### Matching a wanted mean nearest-neighbour distance within crystals that contain indium

Which of these 10 crystals that contain indium has a mean nearest-neighbour distance of 2.3780 Å, within 0.0300 Å? We calculate the mean nearest-neighbour distance one candidate at a time with PBEsol in VASP. This table gives the known mean atomic mass for every candidate.

```
candidate      structure  mean atomic mass (u)
Al2InAsN4          P-42m                 37.47
In7Ag              P-6m2                113.95
ScInAg2S4           P2/m                 62.97
GaInBP3             P3m1                 48.05
Na4InBH8Cl2O8      P-4m2                 17.69
In3Au3As2N2         P4mm                111.32
AlGa2InSb4          P222                 96.04
Al2In3N5              Cm                 46.85
GaIn2SbAs2            Cm                 95.16
AlIn3SbP3           Pmm2                 73.27
```

Among crystals that contain indium, a higher mean atomic mass has mostly gone with a larger mean nearest-neighbour distance in earlier results. That guides which candidate we try.

Starting with AlIn3SbP3, we get 2.4921 Å. Above the target, so a lower mean atomic mass is next: ScInAg2S4 with 62.97 u. Result: 2.3836 Å. So this crystal is the one we were looking for.